Finding the pressure at which TiSnPb2O6 (P4/mmm) reaches a target volume per atom

At which pressure the volume per atom of TiSnPb2O6 (P4/mmm) comes to 12.429 Å³, within 0.030 Å³, is settled here by calculations with LDA in SIESTA. Only the settings 0, 3, 6 and 9 GPa were available for the runs.

With 6 GPa as the first setting, the result is 12.258 Å³. It is known that pressure lowers the volume per atom. With the present value too low, the next run therefore uses 0 GPa, which yields 12.635 Å³. From a straight line through the last two points, about 3.3 GPa should reach the target. Running at the nearest setting, 3 GPa, gives 12.435 Å³. The tolerance is satisfied at this point, which concludes the search.